To find the strain along [0001] under uniaxial stress that brings the density of Ga2In2AsP3 (R3m) to 4.642 g/cm³ within 0.008 g/cm³, a series of r2SCAN calculations was run in VASP. Calculations are, however, available only at -3, -1.5, 0, +1.5 and +3 %, so the answer must be drawn from these settings alone.

Starting at 0 %, one obtains 4.727 g/cm³.

+3 % is the setting taken next. The reasoning is straightforward: the value is at present too high, and stretching a crystal usually lowers its density. At +3 % the calculation gives 4.644 g/cm³. The target of 4.642 g/cm³ is thereby met to within the tolerance, and the search stops here.